# Which strain along [0001] under uniaxial stress sets the transverse strain of CdPbTe2 (R-3m) to a given value

Target: transverse strain of CdPbTe2 (R-3m) equal to -0.40 % within 0.08 %, varying strain along [0001] under uniaxial stress. Method PET-MAD-S 1.6, code UPET. The setting can only take the values -2.4, -1.2, +1.2 and +2.4 %.

At -1.2 % the result is 0.36 %. The last value is too high, and a crystal that is stretched in one direction usually shrinks across it. The next setting is therefore +2.4 %, with a result of -0.81 %. A straight line through the last two runs hits the target at about +1.1 %. The nearest available setting is +1.2 %, which gives -0.43 %. That is close enough to -0.40 % to be within the tolerance, so no further runs are needed.